Which biaxial strain in the (111) plane brings the volume per atom of FeSi (P2_13) to 11.205 Å³? We accept anything within 0.020 Å³. To find out, we run PBE in GPAW 26.7.0. The catch is that runs exist for -1, -0.5, 0, +0.5 and +1 % and for nothing in between.

Start with 0 %. The value comes out at 11.119 Å³. Right now we are too low. From physics, stretching a crystal usually gives it more volume. So the next run should use +0.5 %. That run gives 11.200 Å³. This is close enough to 11.205 Å³. We are done, after two runs.